I searched for the pressure that gave TaSi (P6_3/mmc) a density of 8.398 g/cm³ within 0.010 g/cm³, calculating each setting with PBE in Quantum ESPRESSO 7.5. I was limited to runs at 0, 1.5, 3 and 4.5 GPa, so no intermediate settings were tried.

At 0 GPa, the first result was 8.295 g/cm³. The result so far was too low, and pressure raises the density. That pointed to 3 GPa as the next setting, which gave 8.494 g/cm³. The last two runs, joined by a straight line, pointed to about 1.6 GPa. The closest setting I could use was 1.5 GPa, and it gave 8.397 g/cm³. That matched the target of 8.398 g/cm³ within the tolerance, so I stopped.